I looked for the share of Al replaced by Zn at which AlGa (Aem2) has a density of states near the Fermi level of 0.29 states/eV per atom, within 0.01 states/eV per atom. The runs used PBE in VASP 6.6.1. The calculations can only be done at 0, 25, 50, 75 and 100 %, so those are the values to pick from.

The starting point was 50 %, which gave 0.26 states/eV per atom.

The value was too low. With one point I didn't know the direction, so I tried 100 %. That gave 0.31 states/eV per atom.

A straight line through the two latest results hits the target near 80 %. The nearest setting is 75 %, and there the result was 0.29 states/eV per atom.

This lies within the tolerance of the target. The search took three runs.